Crystals of two elements: screening by maximum zone-centre phonon frequency without LO shift

This record asks which of 10 crystals of two elements has a maximum zone-centre phonon frequency without LO shift of 270.41 cm⁻¹, to within 20.00 cm⁻¹. The maximum zone-centre phonon frequency without LO shift is calculated for one candidate at a time with PBE in GPAW. Values of mean nearest-neighbour distance from earlier calculations are listed for every candidate below.

```
candidate   structure  mean nearest-neighbour distance (Å)
Hf3Ge2         P4/mbm                                 2.72
GaNi3      Cu3Au type                                 2.54
VN          rock salt                                 2.06
TaC            P6_3mc                                 2.09
TaMo        CsCl type                                 2.80
BeAu2          I4/mmm                                 2.54
AlN          wurtzite                                 1.91
HfC         rock salt                                 2.33
MnB2           P6/mmm                                 1.91
LiAg2           P-3m1                                 2.78
```

For crystals of two elements, earlier results link a larger mean nearest-neighbour distance to a lower maximum zone-centre phonon frequency without LO shift in most cases, so candidates were chosen with this in mind.

1. TaC is calculated first and gives 644.61 cm⁻¹.
2. Too high. Moving to a larger mean nearest-neighbour distance, the search takes Hf3Ge2, at 2.72 Å, which returns 238.58 cm⁻¹.
3. The value is below the target, so GaNi3 is chosen for its smaller mean nearest-neighbour distance of 2.54 Å. Its result is 270.90 cm⁻¹.

This crystal meets the target within the tolerance, and the search finished after three runs.